# Selecting from crystals that contain barium for a required minimum direct gap

Using PBEsol in VASP 6.6.1, we calculate the minimum direct gap of 11 crystals that contain barium one after the other until one of them comes within 0.10 eV of 2.56 eV. Before these calculations, the structures were relaxed with a different method, LDA.

The mean atomic mass is known beforehand for all candidates and is given in the following table.

```
candidate           mean atomic mass (u)
BaSrTi2O6 (P4/mmm)                    42
Ba3Sn2 (P4_32_12)                    130
Ba3Pb2 (P4_32_12)                    165
BaSrTiSnO6 (F-43m)                    49
Ba2PCl (R-3m)                         85
Ba3TiO5 (I4/mcm)                      60
BaSrHf2O6 (P4/mmm)                    68
Ba3Si2 (P4_32_12)                     94
BaSrZr2O6 (P4/mmm)                    50
BaAu2Se4 (I4_1/a)                    121
Ba3HfO5 (I4/mcm)                      74
```

In crystals that contain barium, as earlier results show, the minimum direct gap mostly decreases as the mean atomic mass becomes higher. This served as our guide in the search.

We start with BaAu2Se4, which gives 0.55 eV.

To bring the value up, we take Ba3TiO5, which has a lower mean atomic mass (60 u). This gives 2.57 eV.

This crystal therefore meets the requirement, which completes the search after two runs.